The task is to pick out, from 13 crystals that contain selenium, one with a longitudinal speed of sound of 2.9 km/s within 0.1 km/s. The candidates are calculated singly with MACE-MPA-0 in MACE 0.3.16.

From previous calculations we know the volume per atom for every candidate. Here they are:

| candidate | structure | volume per atom (Å³) |
|---|---|---|
| Zn8TeSe3S4 | P3m1 | 22.608 |
| GeSe4C | Cc | 28.637 |
| Tl3AsSeS2 | Cm | 30.092 |
| Cd2SeS | P-4m2 | 28.208 |
| Ge3SnTe2Se2 | C2/m | 25.965 |
| BeAg2SnSe4 | I-4 | 25.040 |
| ZnPb2Se2S | Cm | 29.059 |
| GaCd2CuSe4 | Cm | 26.426 |
| CdHgTeSe | I-4m2 | 33.776 |
| Mg2Zn2SeS3 | P3m1 | 22.699 |
| Mg4ZnHg3Te6Se2 | Cm | 33.172 |
| Zn3Be2Se4S | R3m | 20.618 |
| Mg2Cd6Se5S3 | Cm | 27.988 |

In earlier results for crystals that contain selenium, those with a larger volume per atom have tended to show a lower longitudinal speed of sound, and we use that to choose the next candidate.

The search opens with Zn3Be2Se4S. Its longitudinal speed of sound is 4.8 km/s. To bring the value down to the target, we chose a crystal with a larger volume per atom, namely Mg2Cd6Se5S3 at 27.988 Å³. The result is 3.7 km/s. Going by a linear estimate from the last two results, the target lies at a volume per atom of about 33.348 Å³. The best match left is Mg4ZnHg3Te6Se2 at 33.172 Å³, giving 3.2 km/s. The value is too high, so we went for CdHgTeSe, which has a larger volume per atom of 33.776 Å³. It gives 2.9 km/s. So this is the crystal we were looking for, and the search ends after four runs.